### Target band gap within a set of crystals that contain indium

This report tracks a search among 13 crystals that contain indium for a band gap of 0.253 eV within 0.060 eV, using WC in GPAW, one candidate per run. All calculations use structures relaxed with r2SCAN. The mean atomic mass is available for all candidates:

| candidate | mean atomic mass (u) |
|---|---|
| Ga3In3AsP5 (P3m1) | 65.29 |
| Al2InAs3 (Imm2) | 65.59 |
| Ga2In2AsN3 (Pm) | 60.75 |
| AlIn5P6 (Pmm2) | 65.58 |
| Al5InSb2As4 (Pm) | 66.08 |
| YGa3InN5 (Imm2) | 48.29 |
| In7Cu2Ag2Au (P2) | 111.96 |
| AlGaInP3 (Cm) | 50.74 |
| In6SbAs5 (Pm) | 98.77 |
| AlGaIn2O6 (Cm) | 42.23 |
| GaIn2SbAs2 (Imm2) | 95.16 |
| In2SbN (P-4m2) | 91.35 |
| AlIn2SbP2 (Imm2) | 73.39 |

In earlier results for crystals that contain indium, the band gap is mostly smaller where the mean atomic mass is higher. This is used to pick candidates. Run 1, AlGaInP3: 1.424 eV. The result is above the target, so the next candidate has a higher mean atomic mass. In6SbAs5, at 98.77 u, gives 0.000 eV. The last two results, joined by a straight line, point to a mean atomic mass near 90.24 u. Among those left, In2SbN at 91.35 u is closest, and it gives 0.000 eV. Since the value is too low, we pick AlIn2SbP2, whose mean atomic mass is lower at 73.39 u. The result is 0.227 eV. This crystal fits the target within tolerance, so the search stops here.